# Screening crystals that contain fluorine for a given lattice thermal conductivity at 300 K

The task is to find, among 13 crystals that contain fluorine, a crystal whose lattice thermal conductivity at 300 K is 6.1 W/(m K) within 0.2 W/(m K). Calculations with PBEsol in VASP treat one candidate after another.

For each candidate, the Debye temperature is already known from previous calculations:

```
candidate         structure  elastic Debye temperature (K)
ZnF2                 rutile                            398
BaSiF6                 R-3m                            352
AlF3                   R-3c                            645
CsMgF3     cubic perovskite                            394
BaLiF3     cubic perovskite                            425
RbZnF3     cubic perovskite                            383
K3TeF                 Pm-3m                            240
CaHgF4               P4/nmm                            288
RbMgF3     cubic perovskite                            466
KMgF3      cubic perovskite                            551
CaClF                P4/nmm                            402
CsCdF3     cubic perovskite                            277
K2MgF4               I4/mmm                            421
```

The choice of candidate follows a pattern seen earlier for crystals that contain fluorine. Where the Debye temperature is higher, the lattice thermal conductivity at 300 K is mostly higher as well.

Starting with K2MgF4, we obtain a lattice thermal conductivity at 300 K of 3.2 W/(m K).

Since the value falls short of the target, RbMgF3 follows, with a higher Debye temperature of 466 K. It yields 5.0 W/(m K).

Too low. The next candidate should have a higher Debye temperature, so we take KMgF3 (551 K). Its result is 6.1 W/(m K).

With a value this close to the target of 6.1 W/(m K), this crystal is the answer, found after three runs.